Among 14 crystals that contain zinc, we look for one whose band gap equals 1.612 eV within 0.100 eV. SIESTA 5.4.2 calculates the band gap at the vdW-DF2 level for one candidate at a time. Before these runs, PBE relaxes each crystal structure. Each candidate's mean atomic mass is already known and appears below.

| candidate | structure | mean atomic mass (u) |
|---|---|---|
| Zn3P2O8 | C2/c | 29.70 |
| ZnGeN2 | R3m | 41.51 |
| MgZn2 | cubic Laves | 51.69 |
| MgHfZn4 | F-43m | 77.39 |
| ZnGa4CdO8 | F-43m | 41.76 |
| Zn2SiSnN4 | I-4 | 41.70 |
| SrZnPF | P4/nmm | 50.74 |
| HfZn2 | cubic Laves | 103.08 |
| MgZn3O4 | P-43m | 35.56 |
| MnZn3 | P4/mmm | 62.77 |
| ZnIn4CdO8 | F-43m | 54.65 |
| ScZn3Ag4 | Im-3m | 84.07 |
| Sc4ZnCdO8 | F-43m | 34.69 |
| MgZnAl4O8 | F-43m | 23.26 |

The choice draws on earlier results for crystals that contain zinc: where the mean atomic mass is higher, the band gap is mostly smaller.

Starting with ScZn3Ag4, we obtain 0.000 eV. Too low. The next choice is MnZn3, with a lower mean atomic mass of 62.77 u, and it returns 0.000 eV. That is too low, so the next candidate has a lower mean atomic mass: ZnGeN2, at 41.51 u. It gives 0.000 eV. The result falls short of the target. We move to a lower mean atomic mass and take MgZnAl4O8 (23.26 u), which yields 4.623 eV. The straight line through the two latest results hits the target near a mean atomic mass of 35.15 u. MgZn3O4, at 35.56 u, is the nearest remaining choice and returns 1.596 eV. The result lies within the tolerance, so this is the crystal we look for, found after five runs.